## Matching a wanted density within a set of crystals that contain titanium

The aim is to find, among 11 crystals that contain titanium, a crystal whose density is 14.79 g/cm³ to within 0.20 g/cm³. Candidates are calculated one after another using SevenNet-0 in SevenNet 0.13.0. Each candidate is listed below together with its known mean atomic mass.

| candidate | mean atomic mass (u) |
|---|---|
| TiTaSi4 (Amm2) | 56.86 |
| Hf2TiVO8 (P2/m) | 48.65 |
| Sr2ZrTiS6 (P-3m1) | 50.67 |
| TiNi3 (Cu3Au type) | 55.99 |
| TiWSi4 (Amm2) | 57.34 |
| TiTaW2 (Cmm2) | 149.12 |
| TiIn (P4/mmm) | 81.34 |
| TiCoNiSi6 (P3m1) | 37.11 |
| HfTiNb2O8 (C222) | 45.01 |
| Hf3TiO8 (P-4m2) | 59.28 |
| TiMnO4 (Cmmm) | 27.80 |

The selection is guided by a trend seen in earlier results for crystals that contain titanium: those with a higher mean atomic mass tend to have a higher density. Calculation begins with Sr2ZrTiS6, which gives 3.46 g/cm³. Since the value falls short of the target, the next candidate has a higher mean atomic mass. This is TiTaW2 (149.12 u), which yields 14.82 g/cm³. This candidate satisfies the target within the tolerance, which completes the search after two runs.